At what strain along [100] under uniaxial stress is the mean nearest-neighbour distance of GaIn3Bi3Sb (Pmm2) equal to 3.0555 Å, within 0.0004 Å? We settle this with PBEsol calculations in VASP. Calculations can be done at -1, -0.5, 0, +0.5 and +1 % and at no other settings.

We start at 0 % and get 3.0536 Å.

We are too low at the moment. Recall that stretching a crystal usually moves its atoms apart. Following that, we try +0.5 % next, which gives 3.0553 Å.

This is within the tolerance, and no further runs are needed.